Among 13 films with (11-20) faces, I search for an ionisation energy of 5.67 eV within 0.07 eV, using PBEsol in VASP 6.6.1 for one candidate after another.

The table gives the band gap of each candidate, taken from earlier calculations.

| candidate | crystal structure | film | band gap (eV) |
|---|---|---|---|
| NaYbS2(11-20) | R-3m | 3.9 Å | 3.09 |
| Si3Sn(11-20) | P3m1 | 4.0 Å, H-capped | 2.67 |
| La2MgTiO6(11-20) | R-3 | 5.6 Å | 3.43 |
| Al2Ga3P5(11-20) | R3m | 3.9 Å | 1.91 |
| YAlO3(11-20) | R-3c | 10.5 Å | 4.11 |
| CaAlAs(11-20) | P3m1 | 4.0 Å | 0.63 |
| NaInSe2(11-20) | R-3m | 4.0 Å | 2.25 |
| Si3Ge2C(11-20) | P3m1 | 3.6 Å | 0.53 |
| LiAlS2(11-20) | P3m1 | 5.6 Å | 2.86 |
| MgCdS2(11-20) | R3m | 4.1 Å | 2.78 |
| InAgGe2O6(11-20) | R-3 | 10.4 Å | 1.22 |
| AlGa2As3(11-20) | P3m1 | 8.0 Å | 0.96 |
| Al4GaSb3P2(11-20) | R3m | 4.2 Å | 1.52 |

My choice was guided by earlier results for films with (11-20) faces. In these, a larger band gap mostly comes with a higher ionisation energy.

For YAlO3(11-20), the first candidate, I get 6.59 eV.

To bring the value down, I pick LiAlS2(11-20), with a smaller band gap (2.86 eV), and get 6.34 eV.

Since the value is above the target, I choose NaInSe2(11-20), whose band gap is smaller at 2.25 eV. Its result is 5.64 eV.

This is the crystal I was looking for.